**Finding a crystal with a set work function among films with (001) faces that contain carbon**

We searched 10 films with (001) faces that contain carbon for a work function of 3.687 eV within 0.050 eV, running PBEsol in VASP on one candidate at a time. Earlier calculations had given the mean nearest-neighbour distance for every candidate, as listed below.

```
candidate,crystal structure,film,mean nearest-neighbour distance (Å)
W2C(001),Pbcn,5.2 Å,2.0528
Ni3B2C(001),–,"9 Å, C at the surface",1.8773
Ta2Nb2Mo2C3(001),C2/m,20.9 Å,2.1338
TaNb2CN2(001),Immm,18.7 Å,2.1486
Hf3V2C5(001),–,"12 Å, V at the surface",2.0989
TiC(001),rock salt,4.3 Å,2.0863
Zr2TaC2N(001),I4/mmm,6.8 Å,2.1892
NbC(001),rock salt,8.9 Å,2.1280
ZrTa2C3(001),I4/mmm,13.5 Å,2.1909
Nb2CN(001),Pmmn,6.3 Å,2.1271
```

The choice was guided by earlier results for films with (001) faces that contain carbon: a larger mean nearest-neighbour distance mostly went with a smaller work function.

First, Zr2TaC2N(001) was calculated and gave 3.143 eV.

The result was below the target, so NbC(001) came next, at a smaller mean nearest-neighbour distance of 2.1280 Å. It gave 3.661 eV.

This was the crystal the search had been looking for, found after two runs.